Using LDA in VASP, we look for the biaxial strain in the (0001) plane that brings the mean nearest-neighbour distance of ZnCdSeS (P3m1) to 2.392 Å, allowing a tolerance of 0.001 Å. Calculations are available only at the following settings: -2.25, -1.5, -0.75 and 0 %.

Starting at 0 %, the result is 2.414 Å. The current value is too high, and the physics offers a clear guide here: stretching a crystal usually moves its atoms apart. Following this, the search turns to -0.75 %, where the value is 2.407 Å. The last two runs, joined by a straight line, point to roughly -2.36 %. At -2.25 %, the closest setting available, the value is 2.392 Å. That result is close enough to the target, so no further runs are needed. In total the search took three runs.